At what biaxial strain in the (001) plane does the density of NaPF6 (Fm-3m) come to 2.158 g/cm³, within 0.010 g/cm³? Calculations with PBEsol in GPAW 26.7.0 answer this. The available settings are limited to 0, +1.5, +3 and +4.5 %.

The first calculation is done at 0 %. It comes out at 2.308 g/cm³.

Our current value is too high, and stretching a crystal usually lowers its density. The search therefore moves to +1.5 %, which gives 2.247 g/cm³.

From a straight line through the previous two runs, the estimate is about +3.7 %. The next run is at +3 %, as near to it as we can get, giving 2.190 g/cm³.

A linear estimate from the last two runs points to about +3.8 %. The nearest setting we can use is +4.5 %, and it gives 2.133 g/cm³.

The search ends without a match. The target of 2.158 g/cm³ falls between the results of the neighbouring settings +3 % and +4.5 %, yet both miss it by more than the tolerance. Of the two, +4.5 % comes closest with 2.133 g/cm³. Drawing a straight line between them puts the target at about +3.8 %.